The shear strain between [100] and [001] at which VMo3S8 (Imm2) attains a mean nearest-neighbour distance of 2.362 Å, within 0.001 Å, is sought through calculations with r2SCAN+D3(BJ) in the unnamed code. Values exist only at 0, +1.5, +3 and +4.5 %, with no intermediate settings.

The first run, at 0 %, gives 2.376 Å.

A value above the target at the outermost setting leaves settings on one side only. The next, +3 %, yields 2.366 Å.

By a straight line through the two latest runs, the target lies at about +4.2 %, so +4.5 % is next, giving 2.362 Å.

As this lies within the tolerance, no further runs are needed. The search took three runs.

The table below gives every run in sequence.

```json
[
  {"strain (%)": 0, "mean nearest-neighbour distance (Å)": 2.376},
  {"strain (%)": 3, "mean nearest-neighbour distance (Å)": 2.366},
  {"strain (%)": 4.5, "mean nearest-neighbour distance (Å)": 2.362}
]
```